## A search among crystals that contain magnesium for a prescribed mean nearest-neighbour distance

From a pool of 13 crystals that contain magnesium, one candidate at a time is calculated with PET-MAD-S 1.6 in UPET, with the goal of finding a mean nearest-neighbour distance of 2.811 Å to within 0.030 Å. Known values of the mean atomic mass for all candidates are summarised as follows.

| candidate | mean atomic mass (u) |
|---|---|
| MgZn4Te5 (I-4m2) | 92.38 |
| MgTe (P6_3mc) | 75.95 |
| MgSnSeS (R3m) | 63.51 |
| MgCd3TeSe3 (P3m1) | 90.76 |
| SrMg2Sb2 (P-3m1) | 75.95 |
| CaMgH4 (P4/mmm) | 11.40 |
| LiMg2Ga (Heusler) | 31.32 |
| MgTe (wurtzite) | 75.95 |
| Mg3ZnSe4 (R-3m) | 56.77 |
| Mg3ZnO4 (P3m1) | 25.29 |
| Mg4Bi2O9 (P-3c1) | 43.94 |
| MgZn4S5 (I-4m2) | 44.61 |
| Mg3Cu5 (Amm2) | 48.83 |

Earlier results for crystals that contain magnesium indicate that those with a higher mean atomic mass mostly also have a larger mean nearest-neighbour distance, and this trend guides the choice of candidates.

We begin with MgZn4S5, for which the mean nearest-neighbour distance is 2.349 Å. The result is below the target, so MgTe (P6_3mc), with a higher mean atomic mass of 75.95 u, is calculated next and gives 2.799 Å. Agreement with 2.811 Å is achieved within the tolerance, identifying this crystal as the one sought.